Which biaxial strain in the (110) plane gives AgPt3 (Cu3Au type) a density of 17.83 g/cm³, within 0.01 g/cm³, is determined here by calculations with PET-OMat-S in UPET 0.3.1. Runs could be performed at 0, +0.5, +1 and +1.5 % and at no other settings.

The search begins at 0 %, which gives 18.01 g/cm³. The value so far was too high. Since stretching a crystal usually lowers its density, the next run moved to +0.5 %, which gave 17.92 g/cm³. Drawing a straight line through the last two results puts the target near +1.00 %, so the next run is at +1 %, the closest setting available. It gives 17.82 g/cm³. The result falls within the tolerance, which concluded the search.